Among 8 crystals that contain magnesium, is there one whose effective hole mass comes to 0.490 mₑ, within 0.008 mₑ? The effective hole mass of each candidate is worked out in turn, using revPBE in GPAW. The structures used here come from an earlier relaxation with PBEsol, a different method from the one used for the values.

For each candidate, the minimum direct gap has already been calculated. Those values are as follows.

```
candidate    structure  minimum direct gap (eV)
MgZn2Se3          P3m1                     1.68
Mg2HgTe3         I-4m2                     1.16
Mg3Te2Se         P-3m1                     1.58
Mg3Cd3Te5Se         Cm                     1.32
MgZn2CdS4         P3m1                     1.83
Mg2Cd4Te5Se       Pmm2                     1.25
MgZn2S3          I-4m2                     2.65
MgZn2HgS4         P3m1                     1.22
```

The choice is guided by what earlier results show for crystals that contain magnesium: those with a larger minimum direct gap mostly also have a larger effective hole mass.

1. For Mg2Cd4Te5Se, the first crystal calculated, the effective hole mass is 0.271 mₑ.
2. That is too low, so the next candidate should have a larger minimum direct gap: MgZn2S3, with 2.65 eV. It gives 0.491 mₑ.

This crystal is the one the search set out to find.